The aim is to find, among 14 crystals that contain hafnium, one with a density of 8.50 g/cm³ within 0.20 g/cm³. Candidates are calculated one by one using SevenNet-l3i5 in SevenNet. For all candidates, the mean atomic mass is available in advance:

```
candidate,mean atomic mass (u)
HfNbAlC (P3m1),78
Ca2HfO4 (I4/mmm),46
HfNiO3 (R3c),57
ZrHfN2 (Cm),74
Hf4V2C3N3 (Pm),74
ZrHfVN3 (P3m1),60
Hf4Co7Ge6 (Im-3m),92
HfSnN2F2 (P-4m2),61
Zr2HfSiN4 (Pmm2),56
HfTaSi (Pnma),129
Zr2HfTiN4 (C2),58
Ba3HfTi2O9 (P4/mmm),55
HfTiTa4Nb2C8 (P-1),77
HfTiGe2O8 (C2/m),42
```

The choice of candidate is guided by earlier results for crystals that contain hafnium: in these, the mean atomic mass and density mostly rise together, so a higher mean atomic mass points to a higher density.

For the first candidate, Hf4V2C3N3, the result is 11.17 g/cm³. As the value exceeds the target, a crystal with a lower mean atomic mass is chosen next. This is Ca2HfO4, at 46 u, and the result is 5.30 g/cm³. A linear estimate from the last two results suggests a mean atomic mass of roughly 61 u. The nearest remaining candidate is HfSnN2F2, at 61 u, which yields 8.37 g/cm³. This is the crystal the search was looking for, so it ends here.